### Search over biaxial strain in the (001) plane for a wanted density in BaZr2SnO6 (Pmm2)

Goal: the biaxial strain in the (001) plane at which BaZr2SnO6 (Pmm2) has a density of 6.000 g/cm³, within 0.007 g/cm³. Calculations with r2SCAN in the unnamed plane-wave code. Choice of setting is restricted to -1, -0.5, 0, +0.5 and +1 %.

Beginning at 0 %: 6.012 g/cm³. So far the value is too high. It is known that stretching a crystal usually lowers its density, so the next run uses +1 % and gives 5.946 g/cm³. Target between 0 % and +1 %, so a run at +0.5 %: 5.979 g/cm³. Between 0 % and +0.5 % the result crosses the target of 6.000 g/cm³, but both miss the tolerance, and there is no setting between them. Best result: 6.012 g/cm³, for 0 %. A straight line between the two reaches the target near +0.18 %.